# Control of the uniaxial stress of La3Al3N2O6 (Cm) through the strain along [010] under uniaxial stress

This section determines the strain along [010] under uniaxial stress at which La3Al3N2O6 (Cm) has a uniaxial stress of -4.934 GPa, to within 0.500 GPa, using MACE-MPA-0 calculations in MACE. I could run the calculations only at the following settings: -3, -1.5, +1.5 and +3 %.

The starting point was -1.5 %, where the value came out as -2.342 GPa. It is known that more stretching needs more tensile stress. Because the current value was too high, this pointed to -3 % as the next setting, and the run there gave -5.025 GPa. Since this value lies within the tolerance, no further runs were needed, and the search took two runs in total. Between the runs, the value of -4.934 GPa would be met exactly at roughly -2.95 %.